### Finding the biaxial strain in the (0001) plane at which Al5InN6 (P3m1) reaches a target density

At which biaxial strain in the (0001) plane does the density of Al5InN6 (P3m1) come to 4.243 g/cm³, within 0.007 g/cm³? Calculations with LDA, run in GPAW 26.7.0, are used to settle this. No runs can be made between the listed settings, which are -2.4, -1.6, -0.8 and 0 %.

Starting at 0 %, the workflow obtains 4.198 g/cm³. It is known that stretching a crystal usually lowers its density. With the value so far too low, the workflow continues on the side this indicates and calculates -1.6 %, which yields 4.296 g/cm³. A linear estimate based on the last two runs gives about -0.73 %, and the run at the nearest available setting, -0.8 %, results in 4.247 g/cm³. Since the result falls inside the tolerance, the search is complete after three runs.